## Which of the crystals that contain potassium has the wanted band gap

Here is how I searched 12 crystals that contain potassium for a band gap of 1.5 eV, within 0.1 eV. The runs used PBE in PySCF, one candidate at a time. I didn't relax the structures with the method used here. They had been relaxed with PBEsol beforehand.

The mean atomic mass is already known for every candidate. Here it is:

```
candidate         structure  mean atomic mass (u)
CsK3S6                   Cm                 44.26
KLiSe2             P6_3/mmc                 51.00
K2WCl6                Fm-3m                 52.75
KLiTe2             P6_3/mmc                 75.31
K2CrF6                Fm-3m                 27.13
KLiS2              P6_3/mmc                 27.54
KS                 P6_3/mmc                 35.58
CsK                  P4/mmm                 86.00
KEuPt2As2             P-3m1                121.84
RbKNiF6               F-43m                 33.03
CsK3Se6                  Cm                 72.40
KNbO3      cubic perovskite                 36.00
```

Earlier results for crystals that contain potassium show that those with a higher mean atomic mass mostly have a smaller band gap. I used that to pick the next candidate.

I started with CsK3S6, which gave 1.3 eV.

That falls short. A crystal with a lower mean atomic mass should help, so I ran KNbO3, whose mean atomic mass is 36.00 u. It gave 1.5 eV.

That matches 1.5 eV within the tolerance. This is the one. It took two runs.